Finding the biaxial strain in the (001) plane that gives TaNbO5 (P2/m) a chosen band gap

For TaNbO5 (P2/m), the biaxial strain in the (001) plane is sought at which the band gap comes to 2.304 eV (within 0.010 eV). The runs use PBEsol in SIESTA. Structures had been relaxed with PBE before these calculations. The accessible settings are limited to 0, +0.75, +1.5 and +2.25 %.

First run: 0 %, giving 2.432 eV.

With the first run at the edge of the range already too high, the remaining candidates all lie on one side. The next is +1.5 %, with 2.304 eV.

That is within the tolerance. The search stops here, after two runs.